## Which of the crystals that contain manganese has the maximum atomic spin moment we are after?

In this exercise, we search 10 crystals that contain manganese for one with a maximum atomic spin moment of 3.81 μB, to within 0.06 μB. Each candidate is calculated separately with PBEsol in VASP 6.6.1.

For each candidate, the volume per atom is known from earlier calculations, as shown in the table.

\begin{tabular}{lr}
\hline
candidate & volume per atom (Å³) \\
\hline
Mn8Co4Si3Ge (P-43m) & 10.8 \\
Mn2TeSe (Cm) & 25.4 \\
MgSc4MnSe8 (F-43m) & 24.0 \\
LiMnTeSe (Cm) & 24.1 \\
MnNi3 (P-6m2) & 10.3 \\
Mn2PBr (P3m1) & 19.1 \\
Mn3AlAuO8 (Cm) & 10.3 \\
MnAu2GeS4 (I-42m) & 20.9 \\
Mn3O4 (I4\_1/amd) & 11.1 \\
Mn2ZnAu (P4/mmm) & 14.2 \\
\hline
\end{tabular}

Earlier results tell us something useful here: among crystals that contain manganese, the maximum atomic spin moment is mostly larger when the volume per atom is larger. The choice of candidates follows this trend.

The first candidate is Mn2TeSe, and its maximum atomic spin moment comes out as 4.01 μB.

Too high. Next is LiMnTeSe, whose volume per atom is smaller, at 24.1 Å³. Its result is 3.88 μB.

A straight line through the last two results puts the target at a volume per atom of about 23.4 Å³. Of the remaining candidates, MgSc4MnSe8 (24.0 Å³) comes nearest, and it gives 4.17 μB.

The result for MgSc4MnSe8 moved away from the target, against the rule of thumb. So the volume per atom is not all that counts. We continue the search. We need a lower result, which points to a smaller volume per atom. Mn2PBr, with 19.1 Å³, gives 3.84 μB.

That meets the target of 3.81 μB within the tolerance, so this is the crystal we wanted.